# Crystals of space group R-3m that contain oxygen: selection by lattice thermal conductivity at 300 K

Which of 10 crystals of space group R-3m that contain oxygen has a lattice thermal conductivity at 300 K of 5.2 W/(m K), within 0.8 W/(m K)? The lattice thermal conductivity at 300 K is calculated with PET-MAD-S 1.6 in UPET, one candidate at a time.

The table below gives the known mean atomic mass of every candidate.

<table>
<tr><th>candidate</th><th>mean atomic mass (u)</th></tr>
<tr><td>LiCoO2</td><td>24</td></tr>
<tr><td>KTlO2</td><td>69</td></tr>
<tr><td>NaTlO2</td><td>65</td></tr>
<tr><td>Ba2AgClO2</td><td>75</td></tr>
<tr><td>InCuO2</td><td>53</td></tr>
<tr><td>LiAlO2</td><td>16</td></tr>
<tr><td>LaOF</td><td>58</td></tr>
<tr><td>RbTlO2</td><td>80</td></tr>
<tr><td>CuScO2</td><td>35</td></tr>
<tr><td>MgO</td><td>20</td></tr>
</table>

Previous calculations on crystals of space group R-3m that contain oxygen show a tendency for the lattice thermal conductivity at 300 K to be lower when the mean atomic mass is higher, and this informs the selection. The first candidate is CuScO2, whose lattice thermal conductivity at 300 K comes out as 26.8 W/(m K). Since the result is too high, RbTlO2 is chosen next for its higher mean atomic mass of 80 u. The result is 4.2 W/(m K). Drawing a straight line through the two latest results gives a mean atomic mass of about 78 u. Ba2AgClO2, with 75 u, is closest among those left and yields 3.1 W/(m K). Contrary to expectation, the result for Ba2AgClO2 moved away from the target. This shows that the mean atomic mass alone is not decisive. The search proceeds. Since the result is too low, KTlO2 is chosen next for its lower mean atomic mass of 69 u. The result is 4.7 W/(m K). This matches the target of 5.2 W/(m K) within the tolerance, so the search is complete.